## Adjustment of biaxial strain in the (001) plane to obtain a given mean nearest-neighbour distance in Y6ScInN8 (P2/m)

The aim is to find the biaxial strain in the (001) plane for which Y6ScInN8 (P2/m) has a mean nearest-neighbour distance of 2.4019 Å, to within 0.0009 Å. Calculations with PBE, carried out in VASP, serve this purpose. The set of permitted settings comprises -0.5, 0, +0.5 and +1 % and nothing beyond these.

The starting point is -0.5 %, which gives 2.3904 Å. The result so far is too low. The relation that stretching a crystal usually moves its atoms apart determines the side on which the search continues, and the calculation at +0.5 % yields 2.4022 Å. The value falls within the accepted tolerance, which brings the search to an end after two runs. Interpolation between the runs places the exact value of 2.4019 Å at about +0.475 %.